We look for the biaxial strain in the (10-10) plane that brings the band gap of Zn3HgS4 (P3m1) to 0.829 eV, with a tolerance of 0.010 eV. Each run uses PBEsol in VASP. You can run the calculation only at -2, -1, 0, +1 and +2 %.

The search begins at -2 %, which gives 0.870 eV.

The first value is too high, and the setting behind it already lies at the edge of the range. The remaining candidates all lie on one side, and 0 % comes next. It yields 0.829 eV.

That meets the target within the tolerance. The search ends here, after two runs.